# Finding the biaxial strain in the (0001) plane that gives WMoSe4 (P-6m2) a chosen mean nearest-neighbour distance

Runs with PBE+D3(BJ) in VASP are used to find the biaxial strain in the (0001) plane that brings the mean nearest-neighbour distance of WMoSe4 (P-6m2) to 2.5466 Å, within 0.0007 Å. Calculations are available only at 0, +0.75, +1.5 and +2.25 %.

The search starts at 0 %, which gives 2.5319 Å. The value so far is too low. Since stretching a crystal usually moves its atoms apart, the next setting is +0.75 %, which gives 2.5366 Å. A straight line through the last two runs reaches the target at about +2.35 %. The nearest available setting, +2.25 %, gives 2.5467 Å. That lies close enough to the target of 2.5466 Å, and the search stops here.